**Which of the crystals that contain nitrogen has the wanted effective electron mass?**

Which of 12 crystals that contain nitrogen has an effective electron mass of 0.394 mₑ, within 0.030 mₑ? We calculate the effective electron mass for one candidate at a time with PW91 in SIESTA. For each candidate, the band gap is available from previous calculations and is listed below.

```
candidate     structure  band gap (eV)
Si5GeN8             I-4          3.371
GaAl3N4            P3m1          3.235
Ti2N2O           Cmc2_1          2.054
BaSrH3NO6           P-6          2.653
AlGaInN3           P3m1          0.729
Al3P2N            I-4m2          0.834
Y2Al3In3N8         R-3m          1.401
Y2Al5InN8          R-3m          0.872
Al7As2P3N2         Imm2          0.380
ScInN2           P4/mmm          0.309
Rb2Ti2Au2PN3       Fmm2          0.802
AlGa2N3            P3m1          2.216
```

Previous results for crystals that contain nitrogen point to a simple trend, in which those with a larger band gap mostly also have a larger effective electron mass. The choice of candidates follows this trend. Our first choice is Ti2N2O. Its effective electron mass is 0.939 mₑ. Too high, so we move to a smaller band gap and try Y2Al3In3N8 (1.401 eV). Its result is 0.379 mₑ. This is the crystal we were looking for, and the search ends here.